## Band gap on the k-point mesh across crystals of space group Pmn2_1: a targeted search

Target: a band gap on the k-point mesh of 3.17 eV ± 0.05 eV. Candidates: 12 crystals of space group Pmn2_1. Method: r2SCAN, VASP, one candidate per run. Structural relaxation preceded these calculations and was done with PBE+U. Zero stands for any gap under 0.1 eV. For each candidate the mean atomic mass is known in advance. The table gives these values.

| candidate | mean atomic mass (u) |
|---|---|
| Na5MnO4 | 23.39 |
| CaPrMn2O6 | 38.69 |
| CaMgFe4O8 | 29.70 |
| SrCo2Ge2O7 | 38.56 |
| NaYV2O6 | 30.98 |
| Na4LiCoO4 | 22.18 |
| RbTaV3O9 | 40.23 |
| Mg2Mn2CrO8 | 26.04 |
| Li2MnSbO4 | 31.82 |
| CaYMn2O6 | 33.49 |
| MnAg5O4 | 65.83 |
| Li2MnSiO4 | 20.11 |

For crystals of space group Pmn2_1, previous results show that the band gap on the k-point mesh is mostly smaller where the mean atomic mass is higher. The next candidate is chosen with this in mind.

Candidate 1: Mg2Mn2CrO8. Result: 0.88 eV.

This is too low, so a crystal with a lower mean atomic mass is taken next: Li2MnSiO4, with 20.11 u. It gives 3.18 eV.

This crystal is therefore the one sought, and no further candidates are examined.